Let me now determine at which share of O replaced by H the lattice parameter b of Ta2O5 (Cmmm) equals 12.8843 Å to within 0.0300 Å. I calculate it with r2SCAN+D3(BJ), running the unnamed code. Keep in mind that the only settings I am able to compute are 0, 5, 10 and 20 %.

My first calculation is at 5 %. It gives 13.0053 Å. The value is too high. With only one run I cannot yet tell in which direction to move, so I make a second run at 0 %, which gives 13.0184 Å. That moved away from the target. The next run is therefore at 20 %, on the other side, and gives 12.3968 Å.

Since the results at 5 % and 20 % bracket the target, the next run is at 10 %, between them. This gives 12.8643 Å. This is close enough to the target of 12.8843 Å, and the search ends after four runs. An interpolation between the runs puts the exact value of 12.8843 Å at about 9.29 %.